# Tuning the density of InAg (P-3m1) by biaxial strain in the (0001) plane

I wanted to find the biaxial strain in the (0001) plane at which InAg (P-3m1) had a density of 8.569 g/cm³, to within 0.010 g/cm³, and ran r2SCAN calculations in the unnamed code to find it. The set of settings open to calculation was 0, +1, +2 and +3 %, and nothing else.

I started at 0 %, which gave 8.698 g/cm³. With the result too high, I used the fact that stretching a crystal usually lowers its density to pick the side of the next step. +2 % gave 8.575 g/cm³. That matched the target of 8.569 g/cm³ within the tolerance, so I stopped.